# Searching crystals of space group I4/mmm for a given maximum zone-centre phonon frequency without LO shift

This entry searches 13 crystals of space group I4/mmm for a maximum zone-centre phonon frequency without LO shift of 217.36 cm⁻¹ within 20.00 cm⁻¹, calculating one candidate at a time by PBEsol in the unnamed plane-wave code. I list the candidates with their mean atomic mass, which is known in advance.

| candidate | mean atomic mass (u) |
|---|---|
| Ba3In2Cl2O5 | 66.04 |
| Cd2SiO4 | 45.27 |
| Sr2Zn3As2O2 | 61.47 |
| Sc2Ga4FeGe2 | 63.32 |
| CuAg3 | 96.79 |
| V2W | 95.24 |
| SrCd4 | 107.45 |
| SrAg2Si2 | 71.91 |
| CoCu2 | 62.01 |
| AlPd7 | 96.49 |
| ZrTi2N3 | 38.16 |
| NbMo2 | 94.94 |
| TiMo8 | 90.61 |

Among crystals of space group I4/mmm, a higher mean atomic mass has mostly gone with a lower maximum zone-centre phonon frequency without LO shift in earlier results. I let this guide which candidate to try.

The first candidate is Ba3In2Cl2O5, and its maximum zone-centre phonon frequency without LO shift comes out as 692.19 cm⁻¹. The value exceeds the target. Next comes CuAg3, with a higher mean atomic mass of 96.79 u, and it gives 192.73 cm⁻¹. The linear estimate through the last two points is a mean atomic mass of 95.27 u. The nearest candidate still open is V2W, with 95.24 u. The result is 282.16 cm⁻¹. To bring the value down I take AlPd7, whose mean atomic mass of 96.49 u is higher. It yields 252.65 cm⁻¹. After four runs, I have not found a suitable crystal. The results and the search rule place the mean atomic mass of the wanted crystal between 96.49 u and 96.79 u, and no candidate left untried lies in that interval. The nearest value I obtained was 192.73 cm⁻¹, for CuAg3.